# Identification of a crystal with a prescribed band gap among crystals of space group R-3c

To identify which of 8 crystals of space group R-3c reaches a band gap of 5.122 eV within 0.100 eV, the band gap is calculated candidate by candidate with LDA as implemented in CP2K.

The volume per atom of each candidate, known from earlier calculations, is listed in the following table.

\begin{tabular}{lr}
\hline
candidate & volume per atom (Å³) \\
\hline
LaAlO3 & 10.6 \\
Al2O3 & 8.3 \\
Al2S3 & 16.7 \\
MgCO3 & 9.1 \\
YGaO3 & 10.7 \\
InBO3 & 10.3 \\
YAlO3 & 9.7 \\
CdSeO3 & 13.9 \\
\hline
\end{tabular}

For crystals of space group R-3c, it is known from earlier results that the band gap is mostly smaller where the volume per atom is larger. This relation served as a guide in the search.

A value of 6.386 eV is found for the first candidate, Al2O3.

The result lies above the target. Accordingly, InBO3, whose volume per atom of 10.3 Å³ is larger, is calculated next and gives 2.926 eV.

A linear estimate from the two most recent results suggests a volume per atom of roughly 9.0 Å³. The closest candidate left is MgCO3, at 9.1 Å³, which yields 5.056 eV.

This crystal is therefore the one that was sought, and the search was concluded after three runs.